## Finding the biaxial strain in the (001) plane that gives Ba2SrHfTi2O9 (Cmmm) a target volume per atom

For Ba2SrHfTi2O9 (Cmmm), we look for the biaxial strain in the (001) plane at which the volume per atom comes to 12.89 Å³ within 0.04 Å³. All runs use r2SCAN and are done in VASP 6.6.1. Runs can be done at -2, -1, 0, +1 and +2 %, but not at any setting in between or beyond.

A first calculation at +1 % yields 13.28 Å³. The value we have is too high, and we know that stretching a crystal usually gives it more volume. That points us to 0 %. This run gives 13.10 Å³. From a straight line through the two latest results, the target should be reached at about −1.2 %. Running at −1 %, the nearest option, gives 12.92 Å³. This result is close enough, so no further runs are needed.